Out of 14 crystals of two elements, we want the one with a maximum zone-centre phonon frequency without LO shift of 114.40 cm⁻¹, give or take 10.00 cm⁻¹. Each candidate gets its own PBE run in VASP 6.6.1. Here is what earlier calculations give for the mean nearest-neighbour distance of each candidate.

```
candidate    structure  mean nearest-neighbour distance (Å)
FeS2              Pnnm                                2.228
GeO2              Pbcn                                1.897
Sn5C3            P-43m                                2.352
CuI        zinc blende                                2.633
LuN          rock salt                                2.376
FeGe2           P4/mmm                                2.492
FePd         CsCl type                                2.641
TiMo         CsCl type                                2.739
HfV2       cubic Laves                                2.735
NbMo3       Cu3Au type                                2.866
ZrNb5             P2/m                                2.838
LaCl3           P6_3/m                                2.957
AlAg              R-3m                                2.811
Sr3Hg            Fm-3m                                3.749
```

We look at earlier results for crystals of two elements. Those with a larger mean nearest-neighbour distance mostly show a lower maximum zone-centre phonon frequency without LO shift. So we choose with that in mind. We start with FeGe2. Its maximum zone-centre phonon frequency without LO shift comes out at 289.20 cm⁻¹. Too high. So next we want a larger mean nearest-neighbour distance. That's NbMo3, at 2.866 Å. It gives 240.69 cm⁻¹. That's above the target. We go for a larger mean nearest-neighbour distance: LaCl3, with 2.957 Å. Result: 240.42 cm⁻¹. Above target. Next is Sr3Hg, whose mean nearest-neighbour distance is larger, at 3.749 Å. We get 109.97 cm⁻¹. That is close enough to 114.40 cm⁻¹. We are done after four runs.